### Screening crystals that contain copper by volume per atom

Among 9 crystals that contain copper, we want one with a volume per atom of 10.99 Å³, give or take 0.30 Å³. The calculations use PBE in the unnamed code and treat one candidate per run. The table below lists the mean atomic mass of each candidate, which is already known.

| candidate | mean atomic mass (u) |
|---|---|
| In2NiCuAg4 (Pmm2) | 98 |
| LaMnCuIr2As12 (P-1) | 91 |
| GaCuO2 (P3m1) | 41 |
| Al2NiCu5 (Pn-3m) | 54 |
| NiCuAg4Sn2 (Pmm2) | 99 |
| Cu3Ir (R-3m) | 96 |
| InCuAgSn (Pm) | 101 |
| AlCuS2 (Pmn2_1) | 39 |
| NaAl2CuO4 (P-6m2) | 26 |

For crystals that contain copper, earlier results suggest that the volume per atom is mostly larger when the mean atomic mass is higher. The choice of candidates follows this trend. We start with AlCuS2, which gives 18.97 Å³. The result is above the target. We move to a crystal with a lower mean atomic mass, NaAl2CuO4 at 26 u, and obtain 10.84 Å³. Since this matches 10.99 Å³ within the tolerance, the search ends with this crystal.